**Screening crystals with the rock-salt structure for a target density**

Among 8 crystals with the rock-salt structure, a crystal with a density of 2.6 g/cm³, within 0.3 g/cm³, was sought. Candidates were calculated one after another using revPBE+D4 in VASP 6.6.1.

Each candidate is listed below with its mean atomic mass, which was known before the search.

```
candidate  mean atomic mass (u)
MgO                        20.2
MgS                        28.2
HgTe                      164.1
HfC                        95.3
InP                        72.9
NaH                        12.0
KBr                        59.5
NiO                        37.3
```

Candidates were picked using a trend seen in earlier results for crystals with the rock-salt structure, where those with a higher mean atomic mass mostly showed a higher density. Starting with NaH, the result was 1.4 g/cm³. To bring the value up toward the target, MgS was taken next for its higher mean atomic mass of 28.2 u. The result was 2.8 g/cm³. This crystal met the tolerance, and the search ended with it. In total, two runs were made.